## The strain along [001] under uniaxial stress at which ZrSn3C4 (P-43m) reaches a given band gap

The runs below search for the strain along [001] under uniaxial stress that gives ZrSn3C4 (P-43m) a band gap of 1.50 eV, allowing 0.01 eV either way. They were done with LDA in Quantum ESPRESSO 7.5. Before these calculations, all structures were relaxed with a different method, PBEsol. The settings covered by the runs are 0, +0.5, +1 and +1.5 %. No other settings can be checked with this data.

A first run is made at 0 %. It gives 1.61 eV. The first run used a setting at one end of the available range, and its value came out too high. Only settings on one side of it remain, so the next run uses +0.5 %. It gives 1.57 eV. A linear estimate from the last two runs gives about +1.38 %. The next run is therefore at +1.5 %, the nearest available setting, and the result is 1.50 eV. That lies close enough to the target of 1.50 eV, so no further runs are needed.